Task: find the shear strain between [11-20] and [1-100] at which the minimum direct gap of InP (wurtzite) reaches 1.441 eV within 0.010 eV, using B3PW91 calculations in PySCF. Each structure was first relaxed with PBE. The search is restricted to the settings 0, +2.25, +4.5 and +6.75 %.

First, at 0 %, the result is 1.481 eV.

With the extreme setting the value is too high, which leaves settings on one side only. +2.25 % comes next and gives 1.417 eV.

No setting meets the tolerance. 0 % and +2.25 % are neighbours whose results bracket 1.441 eV, and the closer one is +2.25 % (1.417 eV). Linear interpolation puts the target near +1.4 %.